Which of 14 crystals that contain gold has a density of 11.396 g/cm³, within 0.300 g/cm³? The density is calculated for one candidate at a time, with MACE-MPA-0 in MACE. The following table gives the known mean atomic mass of every candidate.

```
candidate     structure  mean atomic mass (u)
InAu2          P6_3/mmc                169.59
RbLaAu4O8           I-4                 81.45
YTlAu2          Heusler                171.81
ScMnAu4            C2/m                147.96
Au3Pd3Sn2          R-3m                143.45
Au2PdSn         Heusler                154.77
LiAuTe             Fddd                110.50
Li4In2CoAu          R3m                 64.16
TiAu              P-3m1                122.42
ZnAu2Sn2Pb          R3m                150.66
NaCu2AuHg2I8       F222                125.96
Cs2InAuBr6        Fm-3m                105.70
BaAuBi         P6_3/mmc                181.09
NiCuAuSn         Pmn2_1                109.48
```

For crystals that contain gold, earlier results indicate that a higher mean atomic mass mostly goes with a higher density, and the choice of candidates is guided by this.

For Cs2InAuBr6, taken first, the result is 4.974 g/cm³. Too low. We move to a higher mean atomic mass and take YTlAu2, whose mean atomic mass is 171.81 u. The result is 12.702 g/cm³. The last two results indicate, by a linear estimate, a mean atomic mass of roughly 160.64 u. Among those left, Au2PdSn with 154.77 u is nearest, and its result is 13.823 g/cm³. Against expectation, the result for Au2PdSn is further from the target than before. Other factors besides the mean atomic mass must play a role. We continue. Since the value lies above the target, TiAu follows, with its lower mean atomic mass of 122.42 u. It yields 11.427 g/cm³. The result falls within the tolerance, and the search among the crystals stops here after four runs.